The question addressed is which of 9 films that contain arsenic reaches an electron affinity of 3.751 eV, within 0.020 eV. The electron affinity is obtained candidate by candidate from PBE calculations in VASP. All structures were first relaxed using PBEsol, and the present calculations were performed on these relaxed structures.

The band gap of each candidate is known from earlier calculations and is listed below.

| candidate | crystal structure | film | band gap (eV) |
|---|---|---|---|
| Ga5As4P(11-20) | R3m | 7.9 Å | 1.00 |
| In3SbAs2(100) | I-4m2 | 8.9 Å | 0.69 |
| AlGa2As3(010) | Imm2 | 18.1 Å | 0.87 |
| Al5As2P3(100) | Imm2 | 7.9 Å | 1.31 |
| CaCdAsBr(11-20) | P-6m2 | 9.6 Å | 1.50 |
| Al4GaSbAs4(11-20) | R3m | 8.2 Å | 0.88 |
| Al2GaAs3(100) | Imm2 | 6.0 Å | 0.25 |
| Al5InAs6(010) | Cm | 18.3 Å | 0.92 |
| Al3AsP2(11-20) | P3m1 | 3.9 Å | 2.12 |

Since earlier results for films that contain arsenic show a smaller electron affinity mostly where the band gap is larger, the candidates are chosen with this in view. Ga5As4P(11-20) is calculated first. Its electron affinity is 3.996 eV. Since the result is too high, the search moves to a larger band gap. The candidate Al5As2P3(100), whose band gap is 1.31 eV, gives 4.293 eV. Contrary to expectation, the result for Al5As2P3(100) moves away from the target. Since the band gap does not account for everything, the search is continued. Since the result is too high, the search moves to a larger band gap. The candidate Al3AsP2(11-20), whose band gap is 2.12 eV, gives 3.762 eV. It is thus the crystal that was sought, and the search ends here.